Goal: a transverse speed of sound of 2.59 km/s, within 0.03 km/s. Candidates: 11 crystals of space group P4/mmm that contain platinum. Method: PET-OMat-S in UPET 0.3.1, one candidate per run.

Each candidate has a known mean atomic mass, as follows:

```
candidate,mean atomic mass (u)
MnNi6Pt5,115.2
MnFe2CoPt2,102.6
CrFePt2,124.5
PtWMo2,142.7
ZnAl3Pt12,155.5
Mn4Fe5Pt,69.4
MnFe6Pt,73.1
Fe2Ni2Pt5Si,123.3
Pt4SiGe,146.8
PdPt,150.8
Co2NiPt,92.9
```

Among crystals of space group P4/mmm that contain platinum, earlier results link mean atomic mass and transverse speed of sound: those with a higher mean atomic mass mostly have a lower transverse speed of sound. This helps us pick.

We start with Pt4SiGe. The result is 1.95 km/s.

Since the result is too low, we choose a crystal with a lower mean atomic mass. This is MnFe2CoPt2, at 102.6 u. Its result is 2.33 km/s.

A straight line through the last two results puts the target at a mean atomic mass of about 72.4 u. Of the remaining candidates, MnFe6Pt comes nearest (73.1 u). It gives 2.61 km/s.

That matches the target. The search stops here.